Volume per atom of ThN (rock salt) and the share of Th replaced by Y required for a given value

At what share of Th replaced by Y does the volume per atom of ThN (rock salt) reach 16.7 Å³, within 0.1 Å³? Calculations with r2SCAN in the unnamed plane-wave code are used to answer this. The available runs are limited to the settings 0, 25, 50, 75 and 100 %.

A first run at 75 % gives 15.4 Å³.

Since the result is too low and its trend with the setting is not yet known, a further run follows at 25 %, with 16.7 Å³.

The result meets the target within the tolerance, and the search stops here, after two runs.